**Search over biaxial strain in the (0001) plane for the mean nearest-neighbour distance of Cd2AsCl (R3m)**

Target: mean nearest-neighbour distance of 2.621 Å for Cd2AsCl (R3m), within 0.001 Å. Setting to vary: biaxial strain in the (0001) plane. Calculations with PBEsol in VASP. Settings are limited to 0, +0.8, +1.6 and +2.4 %. Other values cannot be run.

Run 1, at +0.8 %, gives 2.608 Å.

Value too low at this point. Stretching a crystal usually moves its atoms apart, so we try +1.6 % next. The run gives 2.614 Å.

From a straight line through the last two results: about +2.53 %. Nearest setting, +2.4 %, gives 2.621 Å.

This meets the target of 2.621 Å. Done after three runs.